Task: among 10 crystals that contain indium, find one whose minimum direct gap is 0.96 eV, within 0.05 eV. Candidates are computed one after another. We use vdW-DF-cx in SIESTA 5.4.2. A separate relaxation with PBEsol gave the crystal structures.

We already know the mean atomic mass of every candidate. The table lists these values.

| candidate | structure | mean atomic mass (u) |
|---|---|---|
| AlGa2In3N6 | P31m | 50 |
| ScInN2 | C2/m | 47 |
| InAlN2 | P3m1 | 42 |
| AlInCu2O4 | C2/m | 42 |
| GaIn3N4 | P6_3mc | 59 |
| AlGaIn2N4 | Cm | 48 |
| ScIn2Cu3O6 | C2/m | 47 |
| In2O3 | Pbcn | 56 |
| Sc3In2N5 | R-3m | 43 |
| InSbO4 | P3_121 | 50 |

Among crystals that contain indium, a higher mean atomic mass mostly goes with a smaller minimum direct gap. Earlier results show this. We use it to pick the next candidate. First candidate: Sc3In2N5, with a minimum direct gap of 1.85 eV. Too high. The next candidate needs a higher mean atomic mass. We take AlGa2In3N6, at 50 u. The result is 0.66 eV. The linear estimate from the last two results is a mean atomic mass of about 48 u. The closest remaining candidate is AlGaIn2N4, with 48 u. Its result is 0.97 eV. This crystal meets the target of 0.96 eV. The search stops here.